Adjustment of the share of As replaced by Sb to reach a chosen mean nearest-neighbour distance for Mg3As2 (Pn-3m)

For Mg3As2 (Pn-3m), we look for the share of As replaced by Sb giving a mean nearest-neighbour distance of 2.723 Å, accepting results within 0.010 Å. The calculations use PET-OMat-S in UPET. Calculations can be carried out only at 0, 25, 50, 75 and 100 %, so any answer is restricted to these settings.

A first calculation at 100 % returns 2.892 Å. The first run used a setting at the end of the available range, and its result was too high. Only settings on one side therefore remain, and the next to try is 75 %, which gives 2.750 Å.

The change was in the right direction but too small, so we go further, to 25 %, which yields 2.695 Å. Drawing a straight line through the two most recent points suggests about 50 %. The closest setting that can be used is 50 %, yielding 2.723 Å. The run at 50 % gives 2.723 Å, which is close enough to 2.723 Å. In total, four runs were needed.